We want to find the share of Sb replaced by As at which BaMg2Sb2 (P-3m1) has a shear modulus of 31.77 GPa, with a tolerance of 0.50 GPa. To do this, we run PBEsol calculations in VASP 6.6.1 at several settings. Runs were not possible at arbitrary settings. We could use 0, 25, 50, 75 and 100 % and no others.

To start, we try 0 %, which gives 25.75 GPa. We started at the edge of the range of settings. That result was too low, which left only the settings on one side as candidates. Of these, 25 % came next, with a result of 27.37 GPa.

The last two runs define a straight line, and it meets the target at about 93 %. Since 100 % is the nearest setting we can use, we run there and find 34.94 GPa. A straight line through the last two runs reaches the target at about 69 %. The nearest available setting is 75 %, which gives 31.91 GPa. This meets the target within the tolerance, and the search stops here. All together, four runs were made.